## Matching a target volume per atom in Rb2GeS3 (C2/m) by varying the biaxial strain in the (100) plane

The volume per atom of Rb2GeS3 (C2/m) is to be brought to 32.762 Å³, within 0.050 Å³. The required biaxial strain in the (100) plane is found by runs with PBE, done in GPAW. No settings other than -1, -0.5, 0, +0.5 and +1 % can be used for the runs.

A first run at 0 % gives 32.267 Å³. The present value is too low. The side to search is set by a known relation: stretching a crystal usually gives it more volume. Accordingly +0.5 % is used. It yields 32.516 Å³. The target is placed at about +0.99 % by a straight line through the last two runs. The run at +1 %, the nearest setting, gives 32.768 Å³. This lies within the tolerance of the target. The search is finished after three runs.

The runs are collected in the table below. They are given in the order in which they were carried out.

```
strain (%)	volume per atom (Å³)
0	32.267
0.5	32.516
1	32.768
```